The question: which of 9 crystals that contain germanium has a minimum direct gap of 1.263 eV, within 0.200 eV? We calculate the minimum direct gap with SCAN in GPAW 26.7.0, one candidate at a time. For the structures, we relied on a prior relaxation with r2SCAN.

For each candidate we already know the mean atomic mass, shown in the table below.

```
candidate  structure  mean atomic mass (u)
Cs2GeH6        Fm-3m                    38
SiGeO4            P1                    27
HfTiGe2O6      Fm-3m                    47
Cs2GeF6        Fm-3m                    50
SiGe4Sn         P2_1                    73
SiGe2           Imm2                    58
ZrSi2Ge2C       Imm2                    51
In2SiGeO7         Cm                    40
AlGeP           P3m1                    44
```

For crystals that contain germanium, earlier results suggest a simple rule: a higher mean atomic mass mostly means a smaller minimum direct gap. We follow it here.

1. The first candidate, In2SiGeO7, comes out at 3.094 eV.
2. That is too high, so next we take a crystal with a higher mean atomic mass: Cs2GeF6, whose mean atomic mass is 50 u. It gives 7.170 eV.
3. Cs2GeF6 does not follow the rule of thumb, as its result lies further from the target. So the mean atomic mass alone does not settle it, and we continue. Since the result is above the target, we pick SiGe4Sn, with a higher mean atomic mass of 73 u. Result: 0.145 eV.
4. Below the target, so we choose SiGe2, whose mean atomic mass of 58 u is lower, and obtain 1.286 eV.

This is the crystal we were looking for, found after four runs.